**Matching a wanted surface energy among films with (11-20) faces**

To find a surface energy of 1.38 J/m², within 0.04 J/m², among 12 films with (11-20) faces, we calculate the surface energy of single candidates in turn, with PBE in VASP 6.6.1. For each candidate, the table lists the mean nearest-neighbour distance from earlier calculations.

| candidate | crystal structure | film | mean nearest-neighbour distance (Å) |
|---|---|---|---|
| Al3GaSb2P2(11-20) | R3m | 6.2 Å | 2.48 |
| Al2Ga2SbAs3(11-20) | R3m | 6.2 Å | 2.50 |
| Mg2PCl(11-20) | P3m1 | 5.9 Å | 2.48 |
| InAg(11-20) | WC type | 9.7 Å | 2.88 |
| AlGaB2N4(11-20) | P3m1 | 4.3 Å | 1.58 |
| CrAuS2(11-20) | R-3m | 3.6 Å | 2.29 |
| TaC(11-20) | WC type | 9.2 Å | 2.18 |
| MgZn3Te2S2(11-20) | P3m1 | 6.3 Å | 2.44 |
| LuYO3(11-20) | P3m1 | 7.2 Å | 2.14 |
| CaZn2Sb2(11-20) | P-3m1 | 4.5 Å | 2.76 |
| TiNbN2(11-20) | P3m1 | 6.4 Å | 1.94 |
| InAlN2(11-20) | P3m1 | 8.3 Å | 1.93 |

To choose the next candidate, we use a trend seen in earlier results for films with (11-20) faces: where the mean nearest-neighbour distance is larger, the surface energy is mostly lower.

The first candidate is Al2Ga2SbAs3(11-20), and its surface energy comes out as 0.59 J/m².

The value lies below the target. Moving to a smaller mean nearest-neighbour distance, we calculate LuYO3(11-20), whose mean nearest-neighbour distance is 2.14 Å, and get 1.38 J/m².

The search is finished, since this crystal comes close enough to 1.38 J/m². It took two runs.